One at a time, 12 point defects in crystals that contain germanium are calculated with PBEsol in GPAW 26.7.0 until one has a maximum gap near the Fermi level of 2.4 eV, within 0.1 eV.

For each candidate, the change in volume per atom is known from earlier calculations:

```
candidate  crystal structure                                                               defect  change in volume (%)
HfGeO4                Pmn2_1                                            V-doped, cell of 24 atoms                -3.012
SiGeSn2C4              P-4m2                                           In-doped, cell of 32 atoms                 0.129
Si3Ge2                  Imm2                                            B-doped, cell of 30 atoms                -3.118
Si3Ge5                  Pmm2                                           Ga-doped, cell of 32 atoms                 0.009
GeSnTeSe                 R3m                                           Au-doped, cell of 28 atoms                -0.650
SiGeN2O                   Cc                                            F-doped, cell of 30 atoms                 2.054
SiGeO4                  Cmmm                                           In-doped, cell of 24 atoms                 7.470
Si3GeC4                 P3m1                                           As-doped, cell of 32 atoms                 4.654
Si3Ge                     Pm                                           Al-doped, cell of 24 atoms                 0.602
SiGe2                   C2/m  Ga-doped, +0.5% biaxial strain in the (001) plane, cell of 36 atoms                -0.063
SiGe                    Imm2   P-doped, +1.2% biaxial strain in the (110) plane, cell of 32 atoms                -0.819
GeSnO4               P-42_1m                                           Bi-doped, cell of 24 atoms                 3.414
```

Among point defects in crystals that contain germanium, a larger change in volume per atom mostly goes with a larger maximum gap near the Fermi level, according to earlier results. The search uses this.

The search starts with Ga-doped SiGe2: 0.3 eV. That is too low, so a crystal with a larger change in volume per atom comes next: In-doped SiGeO4, with 7.470 %. It gives 2.3 eV. This is the crystal that was looked for, and the search ends.